We seek, among 12 crystals of space group Pm, a crystal with a density of 7.80 g/cm³ to within 0.20 g/cm³. Each candidate is calculated in turn with PBEsol, using the unnamed plane-wave code. Each candidate's mean atomic mass is known beforehand, as the following table shows.

```
candidate,mean atomic mass (u)
SiGe3Sn2N8,43
Gd3YSc4O12,47
BaCa7Pb16,156
PdPt3TeO3,108
Ni2PdPtSi3Ge,72
Mg5CdTe6,83
Ga6SbAs2P3,65
Si5Ge6Sn,58
ScBr2Cl,60
Ti2PdIrSi4,63
Ge2SiN4,33
MnFe2Ni6Pd3,70
```

For crystals of space group Pm, earlier results suggest a simple guide: a higher mean atomic mass usually comes with a higher density. The choice of candidates follows this rule.

The first candidate is ScBr2Cl, whose density comes out as 3.20 g/cm³. As the last result is too low, we move to PdPt3TeO3, whose mean atomic mass is higher at 108 u, and obtain 11.64 g/cm³. Joining the last two results by a straight line suggests a mean atomic mass of about 86 u for the target. Among the crystals not yet calculated, Mg5CdTe6, with 83 u, lies nearest, and its result is 4.13 g/cm³. The search ends after three runs without a crystal that meets the requirement. Both the values obtained and the guiding rule indicate that a mean atomic mass between 83 u and 108 u would be needed, yet no untried candidate has a mean atomic mass in that range. Of the crystals examined, Mg5CdTe6 came nearest, with 4.13 g/cm³.